### Searching crystals that contain aluminium for a target formation energy

Among 10 crystals that contain aluminium, we want one whose formation energy is -0.44 eV/atom, within 0.02 eV/atom. The formation energy is calculated for each candidate in turn, with PET-OMAD-S in UPET.

For each candidate, the volume per atom from earlier calculations is listed below.

```
candidate     structure  volume per atom (Å³)
Al3Ga3Sb2P4          Cm                22.706
Al8AsP7             R3m                20.749
AlGaSbAs     I2_12_12_1                25.648
Al4SbAs2N          Pmm2                20.070
AlGa2In3Sb6          Cm                31.563
TiTaAlC           P-6m2                13.822
Nb3AlC2        P6_3/mmc                13.272
AlGa2BN4           P3m1                 9.810
Al6As5P            P3m1                22.466
NbAlN2             P3m1                11.689
```

The choice is guided by earlier results for crystals that contain aluminium, where a larger volume per atom usually came with a higher formation energy.

Our first run is on Al8AsP7, which gives -0.55 eV/atom. The result is below target, so a larger volume per atom is called for. Al3Ga3Sb2P4 has 22.706 Å³ and comes out at -0.34 eV/atom. A linear estimate from the last two points lands at about 21.774 Å³ for volume per atom. The closest remaining candidate is Al6As5P (22.466 Å³), which gives -0.45 eV/atom. That matches the target of -0.44 eV/atom, and the search ends with this crystal.